The aim of this search is to find the strain along [110] under uniaxial stress at which the maximum zone-centre phonon frequency without LO shift of WO3 (ReO3 type) reaches 575 cm⁻¹, within 1 cm⁻¹. The question is answered with PBE calculations in CP2K 2026.2. It should be kept in mind that the runs are restricted to the settings -1.5, -1, -0.5 and 0 %.

As a starting point, a run at 0 % yields 569 cm⁻¹. With the first run at an extreme setting and its value too low, all remaining choices lay on one side. Of these, -1 % was taken next. Its result was 585 cm⁻¹. A linear estimate from the last two points puts the target at roughly -0.38 %. The next run is therefore made at -0.5 %, the nearest available setting, and gives 576 cm⁻¹. This result lies close enough to the target, so no further runs are needed.